Among 10 crystals that contain tantalum, one with a formation energy of -0.61 eV/atom, within 0.10 eV/atom, was sought. Candidates were calculated one after another with PBE, using SIESTA 5.4.2.

The following table gives the known mean atomic mass of each candidate.

| candidate | structure | mean atomic mass (u) |
|---|---|---|
| Ti4Ta2CN | P-3m1 | 72.4 |
| TiTaMo2 | P4/mmm | 105.2 |
| TiTa3P4 | Pm-3m | 89.3 |
| TiTaCo2Rh2Ru2 | Pmmm | 94.3 |
| Y2TaBiO7 | Imma | 61.8 |
| ScTaO4 | Cmc2_1 | 48.3 |
| TaSi | I-4m2 | 104.5 |
| TaVN2 | Imm2 | 65.0 |
| TaNbAl2Fe4 | R-3m | 68.9 |
| TaZn2 | cubic Laves | 103.9 |

For crystals that contain tantalum, earlier results indicated that the formation energy was mostly higher where the mean atomic mass was higher. This rule guided the search.

The first candidate was TaZn2, whose formation energy came out as -0.15 eV/atom.

The result was too high, so a crystal with a lower mean atomic mass was taken next: TiTaCo2Rh2Ru2, whose mean atomic mass is 94.3 u. It gave -0.33 eV/atom.

To bring the value down, TiTa3P4 was calculated next, its mean atomic mass being 89.3 u and thus lower. The result was -0.64 eV/atom.

With this result the crystal sought was found, and no further candidates were calculated.